### The lattice parameter c of AlFePtRh (Pmmm) as a function of pressure

Calculations with optB88-vdW, done in SIESTA 5.4.2, are used to find the pressure at which the lattice parameter c of AlFePtRh (Pmmm) comes to 4.0618 Å, within a tolerance of 0.0010 Å. For reference, the available settings are 0, 1.5, 3 and 4.5 GPa, and no others.

The first run, at 0 GPa, gives 4.0806 Å.

So far the result is too high, and pressure usually shortens the lattice parameters. The search therefore continues with 3 GPa, and the value becomes 4.0617 Å.

This lies within the tolerance, so the search ends after two runs.

The exact target of 4.0618 Å would lie at about 2.98 GPa, by interpolation between the runs.